For ZrHfNbN3 (P3m1), the question is which biaxial strain in the (0001) plane gives a mean nearest-neighbour distance of 2.2502 Å, to within 0.0007 Å. It is answered with PET-OMat-S calculations in UPET. No settings other than 0, +0.8, +1.6 and +2.4 % are available for calculation.

At 0 %, the first result is 2.2407 Å. Current value: too low. As stretching a crystal usually moves its atoms apart, the search turns to +0.8 %, which returns 2.2454 Å. By a linear estimate the target lies at about +1.62 %. The nearest setting is +1.6 %, and it returns 2.2498 Å. That is close enough to 2.2502 Å, and the search finishes here.